Using r2SCAN in VASP 6.6.1, we look for the pressure at which PtRu (WC type) reaches a density of 17.21 g/cm³, allowing 0.02 g/cm³ either way. Runs can only be done at the following settings: 0, 2, 4, 6 and 8 GPa.

We start at 6 GPa and get 17.31 g/cm³. We know that pressure raises the density. With the current value too high, that points toward 2 GPa, which comes out at 17.10 g/cm³.

The last two runs, joined by a straight line, point to about 4.1 GPa. So we take 4 GPa, the closest available setting, which gives 17.20 g/cm³. This falls inside the tolerance, so the search is finished.